At which share of In replaced by Al does the maximum zone-centre vibration frequency of InP (zinc blende) come to 437 cm⁻¹, within 4 cm⁻¹? This is answered with calculations in VASP, using PBEsol. The available settings are limited to 0, 25, 50, 75 and 100 %.

A first calculation at 50 % yields 412 cm⁻¹. The result is below the target. A single run gives no direction. So a second run follows at 100 %, and it gives 434 cm⁻¹. This is within the tolerance of the target. The search stops here.